# Finding the biaxial strain in the (001) plane that gives YNiBi (half-Heusler) the wanted volume per atom

To find the biaxial strain in the (001) plane that gives YNiBi (half-Heusler) a volume per atom of 21.04 Å³ (within 0.10 Å³), I ran the unnamed code with r2SCAN+rVV10 at several settings. We can only run it at -3, -1.5, 0, +1.5 and +3 %.

I began with a run at 0 %. It came out at 22.06 Å³. The value so far is too high. We know that stretching a crystal usually gives it more volume. So I tried -1.5 % next. It gives 21.56 Å³. From the last two runs, a linear estimate gives roughly -3.1 %. So I ran -3 %, the nearest setting. That gave 21.07 Å³. This lies within the tolerance of the target. The search took three runs.